Share of Sr replaced by Ba as a means of setting the lattice parameter c of Sr4CaO5 (I4/m)

This page records a search for the share of Sr replaced by Ba that brings the lattice parameter c of Sr4CaO5 (I4/m) to 5.089 Å (tolerance 0.020 Å), using HSE06 as implemented in the unnamed plane-wave code. Runs can be carried out at 0, 25, 50, 75 and 100 % and at no other settings.

The search begins at 75 %, where the result is 5.347 Å.

A second run at 100 % is needed to find the direction, since the value so far is too high. It returns 5.419 Å.

Since the last change was in the wrong direction, 50 % is tried instead and yields 5.269 Å.

Continuing beyond the last setting to 25 % gives 5.187 Å, as the previous step had not gone far enough.

The last step went in the right direction but not far enough, so the next run is at 0 %, which gives 5.096 Å.

As this lies within the tolerance around the target value, 5.089 Å, the search stops here after five runs.